# Al8NiCuMo2 (P4/mmm): density as controlled by biaxial strain in the (100) plane

Using r2SCAN in the unnamed code, the biaxial strain in the (100) plane was adjusted from run to run to bring the density of Al8NiCuMo2 (P4/mmm) to 4.349 g/cm³, within 0.008 g/cm³. The available settings are limited to -3.6, -2.4, -1.2 and 0 %.

A first calculation at 0 % returns 4.240 g/cm³.

The current value is too low, and stretching a crystal usually lowers its density. The search therefore continued with -2.4 %, which produced 4.345 g/cm³. The value is accepted, being within the tolerance, and the search ends.